# Tuning the minimum direct gap of SrF2 (fluorite) by pressure

At which pressure does the minimum direct gap of SrF2 (fluorite) come to 10.58 eV, within 0.03 eV? We answer this with calculations using G0W0@PBE in VASP. The calculations start from structures that had already been relaxed with PBE. Calculations were possible only at 0, 2, 4, 6 and 8 GPa.

The first run, at 0 GPa, gives 10.08 eV. Because the starting setting was already at the edge of the range, a result that is too low leaves the search with only one direction to move in. Trying 2 GPa next gives 10.22 eV. A linear estimate from the last two runs puts the target near 7.1 GPa, so we run at 8 GPa, the closest setting available, and get 10.58 eV. That is close enough to the target of 10.58 eV, and the search stops after three runs.